### A crystal with a set band gap, sought among crystals that contain yttrium

A search is made among 12 crystals that contain yttrium for a band gap of 4.965 eV, within 0.100 eV. One candidate at a time is calculated, with PBEsol in Quantum ESPRESSO 7.5.

Known mean nearest-neighbour distance of the candidates, from previous calculations:

| candidate | mean nearest-neighbour distance (Å) |
|---|---|
| YSc2Al2N5 (R-3m) | 2.1711 |
| Y2Sc3N5 (Immm) | 2.2719 |
| Y2AlGaN4 (R3m) | 2.2335 |
| YHSe (P-6m2) | 2.4317 |
| CsYNi4As4 (C2/m) | 2.4617 |
| Y2GaBN4 (Pm) | 1.8166 |
| LiYCu2P2 (P-3m1) | 2.4362 |
| Y3SbP2 (Immm) | 2.8121 |
| YInS2 (R3m) | 2.8102 |
| Y2O3 (Pccn) | 2.1963 |
| YAl (CsCl type) | 3.0866 |
| Y2Si2O7 (P2_1/c) | 1.7450 |

The choice was guided by earlier results for crystals that contain yttrium: where the mean nearest-neighbour distance is larger, the band gap is mostly smaller. The search starts with Y2O3, for which a band gap of 3.115 eV is obtained. The result is too low, so a crystal with a smaller mean nearest-neighbour distance is taken next: Y2Si2O7, with 1.7450 Å. It gives 4.980 eV. This crystal is the one sought, and the search ends.